## Selecting from gold-doped crystals by substitution energy

Task: find which of 10 gold-doped crystals had a substitution energy of 6.4 eV, within 0.2 eV. The substitution energy was calculated with r2SCAN in the unnamed plane-wave code, one candidate at a time.

The distance to the site's neighbours of each candidate was already known from earlier calculations:

```
candidate	crystal structure	defect	mean distance to neighbours (Å)
ZnCd3Te2S2	Cmm2	Au-doped, cell of 32 atoms	2.63
TaPd3	I4/mmm	Au-doped, cell of 36 atoms	2.80
Cu2ZnSnSe4	I-42m	Au-doped, cell of 32 atoms	2.58
SiC	zinc blende	Au-doped, cell of 54 atoms	2.12
AgPt3	Cu3Au type	Au-doped, cell of 32 atoms	2.83
Zr2Rh	I4/mcm	Au-doped, cell of 24 atoms	2.86
Ni9Sn2Sb	P4/mmm	Au-doped, cell of 48 atoms	2.69
Si2N2O	Cmc2_1	Au-doped, cell of 40 atoms	2.05
Co3IrSi4	R3	Au-doped, cell of 32 atoms	2.63
SrAl2GaSi	P-3m1	Au-doped, cell of 40 atoms	2.58
```

Among gold-doped crystals, a larger distance to the site's neighbours had mostly gone with a lower substitution energy in earlier results. The search was steered by this.

The search began with Au-doped Si2N2O. Result: 10.5 eV. Too high, so a crystal with a larger distance to the site's neighbours was taken next: Au-doped Cu2ZnSnSe4 (distance to the site's neighbours 2.58 Å). It gave 0.8 eV. Result too low. Moved to a smaller distance to the site's neighbours with Au-doped SiC (2.12 Å): 6.4 eV. The value fell within the tolerance, so the search ended with this crystal.